We search 14 point defects in crystals that contain oxygen for one with a change in volume per atom of 3.70 %. A deviation of up to 0.20 % is accepted. Each candidate is calculated in turn with MACE-MPA-0 in MACE.

We already have the distance to the site's neighbours of each candidate from earlier calculations. The values are as follows.

| candidate | crystal structure | defect | mean distance to neighbours (Å) |
|---|---|---|---|
| BiVO4 | I4_1/a | Hf-doped, cell of 24 atoms | 2.2530 |
| GaInCu2O4 | P-3m1 | Cd-doped, cell of 32 atoms | 2.2726 |
| Ta2O5 | Cmmm | 10% N, +0.8% biaxial strain in the (001) plane | 1.9011 |
| WO3 | Pmmn | Nb-doped, −1% biaxial strain in the (100) plane, cell of 32 atoms | 1.9742 |
| ZrO2 | P4_2/nmc | 12.5% N | 2.1236 |
| InFeO3 | R3c | 25% Cd | 2.3015 |
| MgZnO2 | P3m1 | Mn-doped, +3% biaxial strain in the (0001) plane, cell of 36 atoms | 2.0915 |
| Mg3Zn5O8 | Imm2 | Bi-doped, cell of 32 atoms | 2.2808 |
| K2TaNbO6 | Fm-3m | Ti-doped, cell of 40 atoms | 2.0203 |
| Li2AlFeO4 | Pmn2_1 | N-doped, cell of 32 atoms | 1.9476 |
| ZrGeO4 | I4_1/a | Hf-doped, cell of 24 atoms | 2.2111 |
| CaMg2S3O12 | P6_3/m | Li-doped, cell of 36 atoms | 2.1878 |
| MgScGaO4 | R3m | Au-doped, cell of 28 atoms | 2.2560 |
| Na6MgO4 | P6_3mc | Cl-doped, cell of 44 atoms | 2.5851 |

Within point defects in crystals that contain oxygen, crystals with a larger distance to the site's neighbours mostly show a larger change in volume per atom. This comes from earlier results. It guides which candidate we try. The search begins with N-doped Li2AlFeO4, which gives 0.25 %. The value is too low. We therefore choose a crystal with a larger distance to the site's neighbours. That crystal is Hf-doped ZrGeO4, with 2.2111 Å. It gives -0.73 %. With Hf-doped ZrGeO4, the value moved the wrong way. The rule of thumb does not hold here. The distance to the site's neighbours alone does not decide the result. We continue. Since the result is too low, the next candidate has a larger distance to the site's neighbours. It is InFeO3 with 25% Cd, whose distance to the site's neighbours is 2.3015 Å. The calculation gives 3.72 %. The value meets the target of 3.70 %. The search ends with this crystal.